# Exercise: finding a target heat capacity at 300 K among crystals of space group I4/mmm that contain silicon

The task is to find, among 11 crystals of space group I4/mmm that contain silicon, one with a heat capacity at 300 K of 23.44 J/(K·mol of atoms) within 0.06 J/(K·mol of atoms). Candidates are calculated one after another using PET-OMAD-S in UPET 0.3.1.

Earlier calculations give the mean nearest-neighbour distance of each candidate, as listed in the table below.

| candidate | mean nearest-neighbour distance (Å) |
|---|---|
| LuRu2Si2 | 2.504 |
| HfNi2Si2 | 2.368 |
| YNi2Si2 | 2.429 |
| SrAg2Si2 | 2.629 |
| CaCu2Si2 | 2.509 |
| LaCo2Si2 | 2.425 |
| SrPd2Si2 | 2.623 |
| LaRh2Si2 | 2.547 |
| ZrNi2Si2 | 2.375 |
| YRu2Si2 | 2.514 |
| TaSi2 | 2.670 |

In earlier results for crystals of space group I4/mmm that contain silicon, crystals with a larger mean nearest-neighbour distance have usually had a higher heat capacity at 300 K. The search makes use of this trend. First, YRu2Si2 is calculated, giving a heat capacity at 300 K of 22.28 J/(K·mol of atoms). To bring the value up, we pick a crystal with a larger mean nearest-neighbour distance: SrAg2Si2, at 2.629 Å. This gives 23.97 J/(K·mol of atoms). A linear estimate from the last two results suggests a mean nearest-neighbour distance of about 2.593 Å. Among those left, SrPd2Si2 is nearest, with 2.623 Å. Its result is 23.77 J/(K·mol of atoms). This is too high, so the next candidate should have a smaller mean nearest-neighbour distance: LaRh2Si2, with 2.547 Å. It gives 22.72 J/(K·mol of atoms). After four runs, the search stops without a match. Judging by the results so far and the rule that guided the search, the crystal we want should have a mean nearest-neighbour distance between 2.547 Å and 2.623 Å, but none of the untried candidates falls in that range. The closest result was that of SrPd2Si2, at 23.77 J/(K·mol of atoms).